At which biaxial strain in the (100) plane does the mean nearest-neighbour distance of In4Te2SeS (Cm) hit 2.794 Å, within 0.001 Å? We find out by running PBE calculations in VASP 6.6.1. The choice is restricted to the settings we can actually run, which are -2.25, -1.5, -0.75 and 0 %.

First up is 0 %, giving 2.818 Å.

So far the result is too high. We know that stretching a crystal usually moves its atoms apart, so that points to -1.5 % as the next setting. It gives 2.802 Å.

A straight line through the last two runs reaches the target at about -2.25 %. The nearest available setting is -2.25 %, which gives 2.795 Å.

That is inside the tolerance, so the search stops here after three runs.